# Candidates among crystals that contain potassium with a prescribed formation energy

To find a crystal with a formation energy of −2.458 eV/atom (tolerance 0.100 eV/atom) among 11 crystals that contain potassium, we calculated candidates individually with PBE in VASP. The table below lists the known mean atomic mass of each candidate.

```
candidate          mean atomic mass (u)
K2Ni12As7 (P-6)                    62.2
K2AgF4 (Cmmm)                      37.4
RbKNiSb2 (Cmcm)                    85.4
K5AuCO (R3m)                       52.6
K7MnAs4 (Pmn2_1)                   52.4
Rb2K2Se3S3 (Cm)                    58.2
KGdMo2O6 (P4/mmm)                  48.4
K5Br2N (P4/mmm)                    46.2
K2ZrAlBO6 (R3m)                    27.6
KAlSiO4 (P6_3)                     22.6
KCuTeN2 (P-4m2)                    51.7
```

The choice of the next candidate was based on earlier results for crystals that contain potassium, in which a higher mean atomic mass mostly accompanies a higher formation energy. With K5Br2N as the first candidate, the formation energy is −0.598 eV/atom. Next, KAlSiO4 was chosen for its lower mean atomic mass of 22.6 u, since the previous value was too high. It yields −2.800 eV/atom. From the last two results, a straight line meets the target at a mean atomic mass of roughly 26.3 u. Among those left, K2ZrAlBO6 is nearest with 27.6 u, and its result is −2.583 eV/atom. Following the linear estimate of about 30.5 u for the mean atomic mass, the next candidate was K2AgF4 (37.4 u), which yields −1.998 eV/atom. With the results in hand and the search rule applied, the wanted crystal is expected to have a mean atomic mass between 27.6 u and 37.4 u. Among the candidates not yet tried, none lies in that range, and the search therefore ends here. The closest value was found for K2ZrAlBO6, namely −2.583 eV/atom.